# Biaxial strain in the (001) plane as a control parameter for the density of states near the Fermi level of Mn3GaN (Pm-3m)

The target is a density of states near the Fermi level of 0.740 states/eV per atom for Mn3GaN (Pm-3m), with an accepted deviation of 0.006 states/eV per atom. The required biaxial strain in the (001) plane is found from a series of r2SCAN calculations in VASP 6.6.1. These calculations were performed on structures that had already been relaxed at the PBEsol level. The available settings are limited to -0.8, 0, +0.8 and +1.6 %, and no runs are possible at other values.

The initial setting is +0.8 %, for which the calculation gives 0.649 states/eV per atom. The result is too low, and one run does not show which way the setting should be changed. A second run is therefore made at +1.6 %, giving 0.624 states/eV per atom.

The last step went in the wrong direction, so the next run is made on the other side, at 0 %. It gives 0.686 states/eV per atom. The last two runs are joined by a straight line, which meets the target at roughly −1.39 %. A run at −0.8 %, the nearest available setting, yields 0.742 states/eV per atom. With this result inside the tolerance, the search is complete after four runs.